Crystals that contain indium screened for band gap

Which of 8 crystals that contain indium has a band gap of 1.313 eV, within 0.080 eV? The band gap is calculated with MS2 in GPAW 26.7.0, one candidate at a time. Crystal structures were taken from earlier PBEsol relaxations.

The mean atomic mass of each candidate, known beforehand, is listed here.

```json
[
  {"candidate": "AlGa2InSb4", "structure": "P3m1", "mean atomic mass (u)": 96},
  {"candidate": "GaInP2", "structure": "Amm2", "mean atomic mass (u)": 62},
  {"candidate": "GaIn2Sb3", "structure": "P3m1", "mean atomic mass (u)": 111},
  {"candidate": "HfInAu2", "structure": "Heusler", "mean atomic mass (u)": 172},
  {"candidate": "LiInF4", "structure": "Cmmm", "mean atomic mass (u)": 33},
  {"candidate": "InAlN2", "structure": "Cm", "mean atomic mass (u)": 42},
  {"candidate": "InAlN2", "structure": "Pm", "mean atomic mass (u)": 42},
  {"candidate": "In2Se3", "structure": "Imm2", "mean atomic mass (u)": 93}
]
```

Within crystals that contain indium, earlier results link a higher mean atomic mass to a smaller band gap in most cases. Candidates are chosen with this in mind.

The search begins with HfInAu2, which gives 0.000 eV. Too low. Next is GaIn2Sb3, whose mean atomic mass is lower at 111 u. Result: 0.000 eV. The result falls short of the target. Moving to a lower mean atomic mass, we take GaInP2 (62 u), which gives 1.341 eV. The search therefore ends: this is the crystal sought.